Picking one of the crystals of space group P6/mmm that contain sulfur by its density

The task is to find which of 11 crystals of space group P6/mmm that contain sulfur reaches a density of 2.896 g/cm³ ±0.100 g/cm³. Candidates are run one by one with PBE in the unnamed code. Each candidate's mean atomic mass is known in advance:

```
candidate  mean atomic mass (u)
In2S                       87.2
Sb2S                       91.9
ZnS                        48.7
Ga2SeS2                    56.5
BeS5                       28.2
BeS4                       27.5
ZrS2                       51.8
Sc2GaS                     47.9
Zr3S2                      67.6
MgS5                       30.8
Be2S                       16.7
```

For crystals of space group P6/mmm that contain sulfur, previous calculations show mean atomic mass and density mostly rising together: a higher mean atomic mass, a higher density. The choice follows from that. Starting with BeS5: 2.477 g/cm³. As the value fell short of the target, MgS5, whose mean atomic mass is higher at 30.8 u, was calculated next and gave 1.736 g/cm³. The result of MgS5 moved away from the target, so the mean atomic mass is only part of the picture. As the value fell short of the target, ZrS2, whose mean atomic mass is higher at 51.8 u, was calculated next and gave 3.739 g/cm³. Linear estimate: the target sits at a mean atomic mass near 43.0 u. Of the remaining candidates, Sc2GaS (47.9 u) is closest, giving 2.958 g/cm³. It matches 2.896 g/cm³, which ends the search after four runs.